**Tuning the band gap of CdF2 (fluorite) by volume per atom**

For CdF2 (fluorite), we need the volume per atom at which its band gap comes to 3.08 eV within 0.01 eV. We find it with revPBE+D4 runs in VASP. Only the settings 13.035, 13.138, 13.412, 13.473, 13.679 and 13.685 Å³ are available for runs.

We start at 13.035 Å³ and obtain 3.22 eV.

Because the first run already sat at one end of the range and came out too high, the search can only move to one side. With 13.412 Å³, the result is 3.12 eV.

From a straight line through the two latest results, the target should lie near 13.563 Å³. The closest setting, 13.473 Å³, gives 3.11 eV.

Linearly, the last two runs point to about 13.656 Å³. Running at 13.679 Å³, the nearest available, yields 3.08 eV.

The target of 3.08 eV is thus met within the tolerance after four runs.